### Finding the strain along [0001] under uniaxial stress that gives Ta3Nb2VN6 (P-6) a wanted volume per atom

We look for the strain along [0001] under uniaxial stress that brings the volume per atom of Ta3Nb2VN6 (P-6) to 10.890 Å³, allowing a deviation of 0.006 Å³. The runs are PET-OMAD-S calculations carried out in UPET 0.3.1. Here the available settings are -1, -0.5, 0, +0.5 and +1 %, and results exist for no others.

Starting at 0 %, the result is 10.919 Å³.

As the value we have is too high, we use the fact that stretching a crystal usually gives it more volume to decide where to go next. This points to -0.5 %, for which the calculation gives 10.887 Å³.

The result agrees with 10.890 Å³ to within the tolerance, and no further runs are needed.